The question is at which pressure the maximum atomic spin moment of FeBiS3 (R3m) reaches 1.45 μB, within 0.05 μB. It is answered by calculations with PBEsol in VASP 6.6.1. At settings other than 0, 2, 4 and 8 GPa, no runs could be done.

The search begins at 2 GPa, where the result is 2.15 μB. Being too high, the result calls for a change of setting whose direction is not yet known. The run at 8 GPa gives 1.23 μB.

The target lies between the results at 2 GPa and 8 GPa. The next run is therefore at 4 GPa, between the two, and gives 1.42 μB. With 1.42 μB at 4 GPa, the target of 1.45 μB is met.